Which of these 8 crystals that contain antimony has a band gap of 2.15 eV, give or take 0.20 eV? One candidate at a time, SCAN0 calculations in VASP answer that. The crystal structures had been relaxed with r2SCAN before these calculations.

Already known for every crystal is the mean atomic mass, given in the table below.

```
candidate   structure  mean atomic mass (u)
AlSbO3            R3m                    39
ScSbO3            R3m                    43
Cu2AgSbS4       I-42m                    61
ScAlSb2O6         R3m                    41
Al3GaSb4          R3m                    80
AlGaIn2Sb4      P-4m2                   102
NaCu2SbS4       I-42m                    50
LiCu2SbS4       I-42m                    48
```

Going by earlier results for crystals that contain antimony, those with a higher mean atomic mass mostly have a smaller band gap. This guides which one to try.

A first run on ScAlSb2O6 yields 5.36 eV. Since the result is above the target, I picked Cu2AgSbS4, with a higher mean atomic mass of 61 u, and got 1.46 eV. From a linear estimate, the target should be near a mean atomic mass of 57 u. Among the remaining crystals, NaCu2SbS4 (50 u) is closest and gives 2.17 eV. This crystal matches 2.15 eV within tolerance, which ends the search.